**Selection from crystals that contain hafnium on the basis of formation energy**

This memo sets out a search among 8 crystals that contain hafnium for a formation energy of -2.093 eV/atom within 0.090 eV/atom, calculating one candidate at a time with PBEsol in VASP 6.6.1.

Values of volume per atom from earlier calculations are available for all candidates and are given here.

```
candidate     structure  volume per atom (Å³)
Hf3Ti3Al2Pt        Amm2                 18.15
Zr2HfTiO8         I-42m                 10.83
HfZnO3              R32                 11.51
Hf3Ta3Al6C10      P-3m1                 11.36
HfCd3            I4/mmm                 20.34
Hf2Pd            I4/mmm                 18.72
HfPtSi2          Pmc2_1                 16.03
SrHfRu6Si4       P6/mmm                 15.66
```

The selection draws on earlier results for crystals that contain hafnium, in which a larger volume per atom has mostly been accompanied by a higher formation energy.

1. The first calculation, for Hf3Ti3Al2Pt, yields -0.416 eV/atom.
2. Since the value is too high, the search moves to a smaller volume per atom and takes HfZnO3 (11.51 Å³), which yields -2.688 eV/atom.
3. This is below the target, so a crystal with a larger volume per atom was chosen next: SrHfRu6Si4, whose volume per atom is 15.66 Å³. It gives -0.442 eV/atom.

Outcome: no match found. The guiding rule, taken together with the results so far, places the volume per atom of the required crystal between 11.51 Å³ and 15.66 Å³. No untried candidate lies in that interval. Closest result recorded: HfZnO3, with -2.688 eV/atom.